### Crystals that contain gallium: screening by transverse speed of sound

Candidates are 12 crystals that contain gallium. Want transverse speed of sound at 1.822 km/s, within 0.090 km/s. PET-OMat-S in UPET, one at a time. Mean atomic mass is already known for every candidate. Listed below.

| candidate | mean atomic mass (u) |
|---|---|
| Ga6PN5 (P3m1) | 43.28 |
| GaIn4Sb3As2 (Cm) | 104.41 |
| AlGa2As2P (Imm2) | 57.87 |
| SrAlGa3 (I-4m2) | 64.75 |
| ScAlGa2N4 (R3m) | 33.43 |
| GaIn3BiAs3 (Amm2) | 105.99 |
| AlGa4As5 (R3m) | 68.05 |
| Al2Ga2As3P (Fmm2) | 56.14 |
| Al2GaIn3As3P3 (P31m) | 65.49 |
| GaCdCuS3 (Cm) | 56.98 |
| AlGaPN (Pmc2_1) | 35.42 |
| Ga6BSb4As3 (R3m) | 81.50 |

Earlier results on crystals that contain gallium: as the mean atomic mass rises, the transverse speed of sound mostly falls. A higher mean atomic mass usually means a lower transverse speed of sound. This guides which candidate to try.

First calculation, ScAlGa2N4: 4.789 km/s. Over target, so higher mean atomic mass next. Candidate GaIn3BiAs3, mean atomic mass 105.99 u. Result: 1.822 km/s. The crystal we looked for is found. The search ends.